We search 8 crystals of space group P4/mmm that contain nitrogen for one with a Fermi velocity of 4.56 ×10⁵ m/s, give or take 0.10 ×10⁵ m/s, running PBE in Quantum ESPRESSO 7.5 for one candidate at a time.

For each candidate, the mean nearest-neighbour distance is already known from earlier calculations. The table collects these values.

| candidate | mean nearest-neighbour distance (Å) |
|---|---|
| ScBN2 | 2.11 |
| NbCrCN | 2.13 |
| TiTaN2 | 2.16 |
| V2CN | 2.07 |
| Zr2SeN | 2.55 |
| Zr2TeN | 2.69 |
| InBiN2 | 2.47 |
| Zr2SN | 2.47 |

Within crystals of space group P4/mmm that contain nitrogen, earlier results show that a larger mean nearest-neighbour distance mostly means a higher Fermi velocity. The search relies on this rule for these crystals only.

We begin the search at TiTaN2, which yields 7.80 ×10⁵ m/s. Since the value is too high, we try V2CN, which has a smaller mean nearest-neighbour distance (2.07 Å). Result: 4.47 ×10⁵ m/s. This crystal fits 4.56 ×10⁵ m/s, so the search closes after two runs.